Matching a target basal-plane thermal expansion coefficient at 300 K within a set of crystals that contain vanadium

The aim of this numerical experiment is to find, among 13 crystals that contain vanadium, one whose basal-plane thermal expansion coefficient at 300 K is 5.1 ×10⁻⁶/K within 0.3 ×10⁻⁶/K. The basal-plane thermal expansion coefficient at 300 K is calculated with PET-OMAD-S in UPET 0.3.1, one candidate at a time. Earlier calculations provide the formation energy for every candidate, and these values are collected in the table below.

```
candidate  structure  formation energy (eV/atom)
VSiGe           I4mm                       -0.35
VN           WC type                       -1.41
TiVC2          P-6m2                       -0.49
VP         NiAs type                       -0.92
VSi2          I4/mmm                       -0.54
TaVN2          P-6m2                       -1.33
VPt           P4/mmm                       -0.58
TaV2N3           R32                       -1.37
VAl3          I4/mmm                       -0.27
TiVC2         P4/mmm                       -0.74
VB2           P6/mmm                       -0.80
VWSi4         P4/mmm                       -0.49
V2C        CdI2 type                       -0.56
```

Since earlier results for crystals that contain vanadium show a larger basal-plane thermal expansion coefficient at 300 K mostly accompanying a higher formation energy, this relation serves as a guide in the search.

As the first candidate we take VSi2. Its basal-plane thermal expansion coefficient at 300 K comes out at 8.1 ×10⁻⁶/K. This is too high, so the next candidate should have a lower formation energy. We choose VP, whose formation energy is -0.92 eV/atom, and obtain 11.1 ×10⁻⁶/K. Against the expectation, the value for VP lies further from the target, which shows that the formation energy does not determine the outcome by itself. We proceed with the search. Since the result lies above the target, we turn to a crystal with a lower formation energy, namely VN at -1.41 eV/atom. It gives 4.6 ×10⁻⁶/K. From the last two results on a straight line, the target lies at about -1.37 eV/atom in formation energy. The run on TaV2N3 (-1.37 eV/atom) gives 5.0 ×10⁻⁶/K. The crystal therefore matches the target within the tolerance and is the one the search was looking for.